Which of the crystals that contain barium has the wanted volume per atom?

Here the question is which of 10 crystals that contain barium reaches a volume per atom of 17.2 Å³, within 0.8 Å³. The candidates are calculated with optB88-vdW in SIESTA 5.4.2, one at a time. For each candidate we already know the mean atomic mass, as the following table shows.

| candidate | structure | mean atomic mass (u) |
|---|---|---|
| Ba3Ti2SnO9 | P4/mmm | 51.36 |
| Ba2TiPbO6 | P4/mmm | 62.57 |
| Ba2N | R-3m | 96.22 |
| BaCdFeH6 | F-43m | 34.63 |
| BaTi2PbO6 | P4/mmm | 53.63 |
| BaTiO3 | P4mm | 46.64 |
| BaSrHfPbO6 | F-43m | 70.66 |
| Ba2TiSnO6 | Fm-3m | 53.72 |
| Ba2TiPbO6 | Fm-3m | 62.57 |
| Ba3SbN | P6_3/mmc | 109.55 |

In earlier results for crystals that contain barium, the mean atomic mass and the volume per atom have mostly risen together, so that a higher mean atomic mass usually means a larger volume per atom. We follow this pattern when choosing the next candidate.

For the first candidate, Ba2TiPbO6 (P4/mmm), the volume per atom is 14.7 Å³.

As the value falls short of the target, a crystal with a higher mean atomic mass is chosen next. This is BaSrHfPbO6, at 70.66 u, and the result is 15.3 Å³.

A straight line through the last two results puts the target at a mean atomic mass of about 96.28 u. Of the remaining candidates, Ba2N comes nearest, with 96.22 u, and gives 33.2 Å³.

After three runs, it is worth taking stock. The rule behind the search, together with the values computed so far, places the wanted mean atomic mass between 70.66 u and 96.22 u. None of the candidates left to try has a value in that interval, so the search stops at this point. Of the crystals computed, BaSrHfPbO6 came closest, at 15.3 Å³.